Searching crystals that contain oxygen for a given density

The question here is which of 15 crystals that contain oxygen has a density of 8.5 g/cm³, within 0.2 g/cm³. We calculate the density one candidate at a time with PBEsol in Quantum ESPRESSO 7.5. We don't have to calculate the mean atomic mass. It is already known for all candidates:

| candidate | structure | mean atomic mass (u) |
|---|---|---|
| Ti3VO8 | Cm | 27 |
| LaAlGa2O6 | R3 | 40 |
| BaRuO3 | cubic perovskite | 57 |
| Ti3NbO8 | C2/m | 30 |
| NaV2O5 | Pmmn | 26 |
| ZrTiSnPb3O9 | Cm | 68 |
| CdFeO2 | P4/mmm | 50 |
| Na2ScH4ClO4 | P4/nmm | 16 |
| ZrZnO3 | R3c | 41 |
| ZrSiO | P4/nmm | 45 |
| La4P2O3 | P-6m2 | 74 |
| NaCuO2 | P4/mmm | 30 |
| Al2O3 | R3m | 20 |
| Sr2HfSnO6 | P4/m | 57 |
| SiGeO4 | P2_1/c | 27 |

Among crystals that contain oxygen, earlier results show that a higher mean atomic mass mostly comes with a higher density. This guides which candidate we try next.

1. We begin with ZrSiO. The calculation gives 5.8 g/cm³.
2. With the value below the target, ZrTiSnPb3O9 is tried next for its higher mean atomic mass of 68 u. The result is 8.4 g/cm³.

This is the one, so we stop the search here.